Finding the strain along [100] under uniaxial stress that gives Au4Pb2SbP3 (Cm) a chosen uniaxial stress

The goal here is to find the strain along [100] under uniaxial stress at which Au4Pb2SbP3 (Cm) has a uniaxial stress of -1.1 GPa, within 0.2 GPa. We answer this with PBEsol, using VASP 6.6.1. Keep in mind that the settings are fixed in advance. Only -2, -1, +1 and +2 % can be used.

The search begins with a run at +1 %, which gives 1.2 GPa. At this point the value is too high. It is known that more stretching needs more tensile stress, so the search moves to -2 %. The result there is -2.4 GPa. Following a straight line through the last two points, the target should lie near -0.9 %. So the next run is at -1 %, the closest setting, and gives -1.2 GPa. That is close enough to -1.1 GPa, and no further runs are needed.

The table below lists all the runs described above, in the order in which they were carried out.

| strain (%) | uniaxial stress (GPa) |
|---|---|
| 1 | 1.2 |
| -2 | -2.4 |
| -1 | -1.2 |